### Biaxial strain in the (0001) plane and the mean nearest-neighbour distance of TaMoSe2S2 (P3m1)

For TaMoSe2S2 (P3m1), we look for the biaxial strain in the (0001) plane at which the mean nearest-neighbour distance equals 2.511 Å within a tolerance of 0.002 Å. The answer is found by running PBE+D3(BJ) calculations in VASP at several settings. The settings available for runs are -1.5, 0, +1.5 and +3 %, and each run uses exactly one of them.

At 0 %, the starting point, the calculation yields 2.488 Å. The value so far was too low, and since stretching a crystal usually moves its atoms apart, the search moved to +1.5 %, which gave 2.500 Å. According to a linear estimate based on the last two runs, the target is reached at about +2.9 %. The nearest available setting is +3 %, where the result is 2.512 Å. With this the search was complete, since the result is within the tolerance.

For reference, the following table gives each of these runs in the sequence in which they were performed.

| strain (%) | mean nearest-neighbour distance (Å) |
|---|---|
| 0 | 2.488 |
| 1.5 | 2.500 |
| 3 | 2.512 |